# Tuning the density of Rb2LuYMg8Sb8 (C2/m) through the biaxial strain in the (001) plane

Using VASP 6.6.1 and PBEsol, we look for the biaxial strain in the (001) plane at which the calculated density of Rb2LuYMg8Sb8 (C2/m) equals 4.711 g/cm³, allowing a deviation of 0.010 g/cm³. Keep in mind that runs are available only at -2, -1, 0, +1 and +2 %, so the answer has to be one of these values.

At 0 %, where we start, the calculation gives 4.595 g/cm³.
Since the value is too low and stretching a crystal usually lowers its density, there is no need to test settings on the other side. The next run, at -2 %, produces 4.716 g/cm³.
Since the value now falls within the tolerance, no further runs are needed, and the search finishes after two runs.